Screening crystals of space group P-43m that contain sulfur for a target Young's modulus

Which of these 8 crystals of space group P-43m that contain sulfur has a Young's modulus of 23.54 GPa, within 2.00 GPa? The Young's modulus is calculated with SevenNet-0 in SevenNet, one candidate at a time. The table below lists the volume per atom of each candidate, taken from earlier calculations.

```
candidate   volume per atom (Å³)
Zn4S3O                    18.003
Hg4Se3S                   29.877
BeCu3S4                   16.961
Zn4Se3S                   22.759
Na3Li4AgS4                19.592
Mg4Se3S                   26.000
Zn4SO3                    14.115
Cd4Se3S                   29.005
```

As a guide, earlier results show that crystals of space group P-43m that contain sulfur with a larger volume per atom mostly have a lower Young's modulus.

1. The first crystal calculated is Zn4S3O. Its Young's modulus is 77.11 GPa.
2. That is above the target. Next comes Cd4Se3S, with a larger volume per atom of 29.005 Å³, and it gives 37.74 GPa.
3. Since the result is above the target, a crystal with a larger volume per atom comes next. Hg4Se3S, at 29.877 Å³, gives 22.61 GPa.

The result falls within the tolerance, so this crystal is the answer and no more candidates need checking.